The target is a density of states near the Fermi level of 0.455 states/eV per atom for Sn (I4_1/amd), with a tolerance of 0.006 states/eV per atom, and the setting to be varied is the share of Sn replaced by Si. The calculations are done with PBE in GPAW. It should be kept in mind that the runs are restricted to the settings 0, 12.5, 50, 75 and 100 %.

The first calculation, at 50 %, gives 0.425 states/eV per atom. This falls short of the target. To learn which way the setting has to go, a second run is made at 100 %, giving 0.357 states/eV per atom. The last two runs define a straight line that crosses the target at about 28 %. Of the available settings, 12.5 % is closest, and it yields 0.458 states/eV per atom. The value now agrees with the target of 0.455 states/eV per atom within the tolerance, and the search is complete after three runs.